Target: a mean nearest-neighbour distance of 2.037 Å ± 0.010 Å, among 13 crystals that contain oxygen. Each mean nearest-neighbour distance is calculated individually with SevenNet-l3i5+D3(BJ) in SevenNet.

The mean atomic mass is available for each candidate beforehand:

| candidate | structure | mean atomic mass (u) |
|---|---|---|
| Zn3CdHg2O6 | Cm | 67.1 |
| Y4Hf3TiO14 | R-3m | 52.9 |
| AlInCu2O4 | P-3m1 | 41.6 |
| La2ScAlO6 | R-3 | 44.6 |
| LiAsO2 | R-3m | 28.5 |
| ZrO2 | P4_2/nmc | 41.1 |
| Zr2SiGeO8 | Pmm2 | 34.3 |
| SiO2 | P3_121 | 20.0 |
| RbClO3 | R3m | 33.8 |
| Mg3ZnSi2Sn2O12 | P1 | 31.2 |
| SrZrAl2O6 | R32 | 32.9 |
| YScSi2O7 | C2 | 27.5 |
| ScAlO3 | R3 | 24.0 |

Among crystals that contain oxygen, a higher mean atomic mass has mostly gone with a larger mean nearest-neighbour distance in earlier results. The search uses this to pick candidates.

1. The first candidate is YScSi2O7, with a mean nearest-neighbour distance of 1.734 Å.
2. Too low. The next candidate, Y4Hf3TiO14, has a higher mean atomic mass of 52.9 u and gives 2.085 Å.
3. Joining the last two results by a straight line gives a mean atomic mass of about 49.4 u. La2ScAlO6, with 44.6 u, is nearest among those left and yields 2.034 Å.

This crystal matches the target of 2.037 Å, and the search ends after three runs.